### Search over biaxial strain in the (001) plane for a target in-plane stress in Ti2W (I4/mmm)

At which biaxial strain in the (001) plane does Ti2W (I4/mmm) reach an in-plane stress of 1.37 GPa, to within 0.20 GPa? This is settled by PET-OMAD-S calculations run in UPET. Runs can be done at -1.5, -0.75, +0.75 and +1.5 % only.

At -0.75 %, the first calculation returns -0.89 GPa. Current result is too low, and more stretching needs more tensile stress. That points to +1.5 %, which comes out at 1.51 GPa. Close enough to 1.37 GPa. Done after two runs. For the record, interpolating between the runs puts exactly 1.37 GPa near +1.369 %.